## A scan over the pressure to reach a wanted volume per atom for InAu2 (P6_3/mmc)

We want to find the pressure that brings the volume per atom of InAu2 (P6_3/mmc) to 17.89 Å³, give or take 0.09 Å³, using r2SCAN in GPAW. Runs can be done at 0, 5, 10 and 15 GPa, but not at any setting in between or beyond.

A first calculation at 0 GPa yields 19.14 Å³. So far the value is too high. Since pressure lowers the volume per atom, the next setting to try is 10 GPa, which gives 17.84 Å³. This result is close enough, so no further runs are needed.